# Reaching a set density in Ga3AlN4 (P3m1) by changing the strain along [0001] under uniaxial stress

Target: a density of 5.39 g/cm³ for Ga3AlN4 (P3m1), with a tolerance of 0.01 g/cm³. We vary the strain along [0001] under uniaxial stress and calculate each case with PET-OMAD-S in UPET 0.3.1. Only -1.6, -0.8, 0, +0.8 and +1.6 % are possible settings for a run here.

The first run, at 0 %, gives 5.44 g/cm³. The value so far is too high. Since stretching a crystal usually lowers its density, the next setting to try is +1.6 %, and it gives 5.38 g/cm³. The result matches 5.39 g/cm³ within the tolerance, which ends the search after two runs. For exactly 5.39 g/cm³, interpolation gives a setting of about +1.333 %.